Find the strain along [010] under uniaxial stress for which the volume per atom of WSiGe (Cm) is 14.394 Å³, to within 0.008 Å³. The volume per atom comes from SevenNet-l3i5 calculations in SevenNet 0.13.0. The available settings are -4.5, -3, -1.5 and 0 %. There are no runs at any other setting.

We start at -1.5 %. That gives 14.501 Å³. We know that stretching a crystal usually gives it more volume. With the current value too high, that points to -3 %, and the run there gives 14.448 Å³.

Draw a straight line through the last two points: it hits the target near -4.5 %. We take -4.5 %, the closest setting, and get 14.389 Å³. That meets the target of 14.394 Å³ within the tolerance, which ends the search.